### Finding the biaxial strain in the (001) plane at which BeAg2SnSe4 (I-42m) reaches a target mean nearest-neighbour distance

Target: a mean nearest-neighbour distance of 2.3945 Å ± 0.0010 Å for BeAg2SnSe4 (I-42m). Runs with r2SCAN in VASP vary the biaxial strain in the (001) plane until the target is met. Runs are possible only at -1, 0, +1 and +2 %.

The first run, at 0 %, gives 2.4007 Å. With the value too high, the search turns to −1 %, because stretching a crystal usually moves its atoms apart. The run gives 2.3944 Å. With this result inside the tolerance, the search ends. It takes two runs in all. The runs, interpolated, place exactly 2.3945 Å at roughly −0.98 %.